## Finding the pressure that gives Sr2ZrO4 (I4/mmm) a set density

At which pressure does the density of Sr2ZrO4 (I4/mmm) come to 5.44 g/cm³, within 0.02 g/cm³? We find out with PBEsol in Quantum ESPRESSO. Our data set gives results at 0, 4, 8 and 12 GPa only.

Run one uses 0 GPa and yields 5.15 g/cm³.

Here pressure raises the density. Our result is too low, so 8 GPa is the sensible next step. It yields 5.44 g/cm³. This meets the target of 5.44 g/cm³. The search ends.